## Search over biaxial strain in the (0001) plane for a set density in InN (wurtzite)

Question: which biaxial strain in the (0001) plane brings the density of InN (wurtzite) to 6.69 g/cm³, within 0.01 g/cm³? Method: PBE in CP2K. The choice of setting is limited to -2.25, -1.5, -0.75 and 0 %.

Starting at 0 % gives a value of 6.56 g/cm³. A value that is too low calls for a change of setting. It is known that stretching a crystal usually lowers its density. This points to -0.75 %. With -0.75 %, the value is 6.63 g/cm³. A linear estimate from the last two runs puts the target near -1.39 %. The run is made at -1.5 %, the closest available setting. The result is 6.69 g/cm³. The target is met at -1.5 %, where the value is 6.69 g/cm³.